Among 10 crystals of space group I4/mmm that contain palladium, I'm looking for one whose maximum zone-centre phonon frequency without LO shift comes to 171.5 cm⁻¹, within 5.0 cm⁻¹. Method: r2SCAN in the unnamed code, one candidate per run.

The mean atomic mass is already known for each candidate:

| candidate | mean atomic mass (u) |
|---|---|
| CuPd2 | 92 |
| Fe2PdPt5 | 149 |
| InCuPd2 | 98 |
| MnCo5Pd2 | 70 |
| Cu3Pd | 74 |
| Ti2Pd | 67 |
| Ag3Pd | 108 |
| Hf2Pd | 154 |
| Au3Pd | 174 |
| Pd2Pt | 136 |

The choice leans on earlier results for crystals of space group I4/mmm that contain palladium, where a higher mean atomic mass has mostly meant a lower maximum zone-centre phonon frequency without LO shift.

1. Candidate 1 is Ti2Pd, with a maximum zone-centre phonon frequency without LO shift of 316.6 cm⁻¹.
2. Too high. Going to a higher mean atomic mass, I picked Hf2Pd (154 u), which gives 174.0 cm⁻¹.

That matches the target of 171.5 cm⁻¹, and the search is done after two runs.